Using PBEsol in the unnamed code, we will search for the biaxial strain in the (110) plane at which the density of HfRu (CsCl type) comes to 14.53 g/cm³, allowing a deviation of 0.03 g/cm³. Keep in mind that runs can only be done at the following settings: -3, -2, -1 and 0 %.

To begin, a run at 0 % yields 14.04 g/cm³. So far the value is too low. Since stretching a crystal usually lowers its density, the next setting should lie on the side this points to, so we try -1 %. It gives 14.20 g/cm³. A straight line through the last two runs reaches the target at about -3.1 %. The nearest available setting is -3 %, which gives 14.55 g/cm³. Here the result matches the target of 14.53 g/cm³ within the tolerance, and the search ends.